A target band gap among crystals of space group P-4m2

The aim is to find, among 10 crystals of space group P-4m2, one with a band gap of 2.34 eV, to within 0.09 eV. The band gap is calculated with AM05 in Elk 10.4.9, one candidate at a time. Each structure had first been relaxed with PBE.

Each candidate's mean atomic mass is known in advance:

| candidate | mean atomic mass (u) |
|---|---|
| ZrHfO4 | 56 |
| HfTiS4 | 59 |
| ZnCdSe2 | 84 |
| ScNbO4 | 34 |
| GaInAs2 | 84 |
| GaAlAs2 | 62 |
| SiSnC2 | 43 |
| GaAlP2 | 40 |
| Cd2TeSe | 108 |
| Be2SeS | 32 |

In crystals of space group P-4m2, as earlier results show, a smaller band gap mostly accompanies a higher mean atomic mass. The search uses this as a guide.

Candidate one is Cd2TeSe: 0.36 eV. Below target. Next is GaAlAs2, whose mean atomic mass is lower, at 62 u. It returns 0.80 eV. That is too low. The next candidate has a lower mean atomic mass: Be2SeS (32 u), which gives 2.44 eV. Drawing a straight line through the last two points gives a mean atomic mass of roughly 34 u. Nearest among the rest is ScNbO4 (34 u), yielding 1.86 eV. Search closed without a match. On the results so far and the rule guiding the search, the wanted crystal should have a mean atomic mass between 32 u and 34 u, but none of the untried candidates falls within that range. The nearest result was that of Be2SeS, at 2.44 eV.